To find the pressure at which RuAs2 (Pnnm) has a mean nearest-neighbour distance of 2.42 Å, within 0.01 Å, a series of r2SCAN calculations was run in VASP. Runs can be performed at 0, 4, 8 and 16 GPa, and at no settings in between.

The first run, at 0 GPa, gives 2.46 Å. At this point the result is too high. It is known that pressure usually brings the atoms closer together. This points the search toward 4 GPa, where the value is 2.44 Å. A linear estimate from the last two results places the target near 8.0 GPa, so the next run is at 8 GPa, the closest available setting. It yields 2.42 Å. That value is close enough to the target of 2.42 Å, and no further runs are needed.